**Ti2Si3C5 (P3m1): control of the mean nearest-neighbour distance by variation of the pressure**

For Ti2Si3C5 (P3m1), the pressure is sought at which a mean nearest-neighbour distance of 1.8661 Å is obtained, with a tolerance of 0.0030 Å. All runs were carried out with PBEsol in the unnamed plane-wave code. Runs are possible at 0, 5, 10 and 20 GPa only, and no other settings were considered.

Starting at 0 GPa, the calculation yields 1.9190 Å. It is known that pressure usually brings the atoms closer together. With the value so far too high, 5 GPa was therefore calculated next, giving 1.9042 Å.

A straight line through the last two results reaches the target at about 17.9 GPa. The nearest available setting, 20 GPa, gives 1.8668 Å. At 20 GPa, the value of 1.8668 Å meets the target of 1.8661 Å, after three runs in total.